# Dependence of the mean nearest-neighbour distance of Rb2Te (antifluorite) on strain along [001] under uniaxial stress

The question is which strain along [001] under uniaxial stress brings the mean nearest-neighbour distance of Rb2Te (antifluorite) to 3.651 Å, within 0.001 Å. It is answered by PET-OMAD-S calculations carried out with UPET. Runs are available at -3, -2, -1 and 0 % and at no intermediate or further settings.

A first run at -1 % results in 3.645 Å. The result so far is too low. Since stretching a crystal usually moves its atoms apart, the next run used 0 %, which gave 3.651 Å. Since this is close enough to 3.651 Å, the search is complete.